### Identification of a crystal with a given elastic constant C11 from among crystals of space group I-4m2

Using PBE in VASP, the elastic constant C11 is calculated for one candidate after another, in order to find which of 12 crystals of space group I-4m2 reaches 260.98 GPa within 10.00 GPa.

The table below lists the formation energy of each candidate, as obtained in earlier calculations.

```
candidate  formation energy (eV/atom)
Al3Sb2As                        −0.24
Sc2AlN3                         −1.46
LaNbSi2O8                       −2.79
ScNbSi2O8                       −2.89
Si2Sn                            0.15
LaTaGe2O8                       −2.26
AlIn2As2P                       −0.31
Al3BiSb2                        −0.08
TiSi4C5                         −0.18
HfGeO4                          −2.51
ScSnSe2I                        −0.90
YNbSi2O8                        −2.90
```

Among crystals of space group I-4m2, the elastic constant C11 has in earlier results mostly fallen as the formation energy rises, and the search is guided accordingly.

Starting with LaTaGe2O8, the calculated elastic constant C11 is 288.93 GPa. To lower the result, the search moves to a higher formation energy: Sc2AlN3, with −1.46 eV/atom, gives 261.43 GPa. The search is thus complete: this crystal meets the requirement within the tolerance.